## Control of the biaxial strain in the (001) plane to set the mean nearest-neighbour distance of PtSnS4 (C2/m)

We determine the biaxial strain in the (001) plane at which the mean nearest-neighbour distance of PtSnS4 (C2/m) reaches 2.4202 Å within 0.0007 Å, using PBE+D3(BJ) calculations in VASP. Calculations are available only at the following settings: -1.5, 0, +1.5 and +3 %.

The search starts at 0 %, giving 2.4265 Å.

It is known that stretching a crystal usually moves its atoms apart. As the value so far is too high, the search moves to −1.5 %, which gives 2.4201 Å.

The target of 2.4202 Å is thus reached within tolerance after two runs.